This memo sets out a search among 11 films with (010) faces that contain arsenic for a minimum direct gap of 1.42 eV within 0.05 eV, calculating one candidate at a time with LDA in GPAW 26.7.0. Values of mean nearest-neighbour distance from earlier calculations are available for all candidates and are given here.

\begin{tabular}{lrrr}
\hline
candidate & crystal structure & film & mean nearest-neighbour distance (Å) \\
\hline
BaZn2As2(010) & Pnma & 4.2 Å & 2.54 \\
AlIn2As2P(010) & Cm & 4.1 Å & 2.40 \\
Al2In2As3P(010) & Cm & 8.2 Å & 2.43 \\
AlGa2In2As5(010) & Cm & 6.1 Å & 2.47 \\
Ga2InAs3(010) & Imm2 & 12.2 Å & 2.45 \\
GaAlAs2(010) & Cm & 9.9 Å & 2.42 \\
AlGa4As5(010) & Cm & 4.0 Å & 2.38 \\
Ga3AlAs4(010) & Cm & 9.9 Å & 2.42 \\
In3As2P(010) & Imm2 & 19.0 Å & 2.55 \\
AlIn3As4(010) & Cm & 4.2 Å & 2.48 \\
Ga3AsP2(010) & Imm2 & 17.5 Å & 2.36 \\
\hline
\end{tabular}

In films with (010) faces that contain arsenic, earlier calculations show the minimum direct gap tending to be smaller when the mean nearest-neighbour distance is larger. Candidates are chosen with this in mind.

The first calculation, for AlGa4As5(010), yields 1.71 eV. Being too high, this points towards a larger mean nearest-neighbour distance. The candidate GaAlAs2(010), with a mean nearest-neighbour distance of 2.42 Å, gives 1.56 eV. The straight line through the two latest results meets the target at a mean nearest-neighbour distance of about 2.46 Å. Among the remaining crystals Ga2InAs3(010), with 2.45 Å, is closest, and its result is 0.76 eV. From the last two results, a linear estimate puts the target at a mean nearest-neighbour distance of roughly 2.43 Å. Among those left, Al2In2As3P(010) is nearest with 2.43 Å. It yielded 1.42 eV. This crystal fits the target, and the search stops here.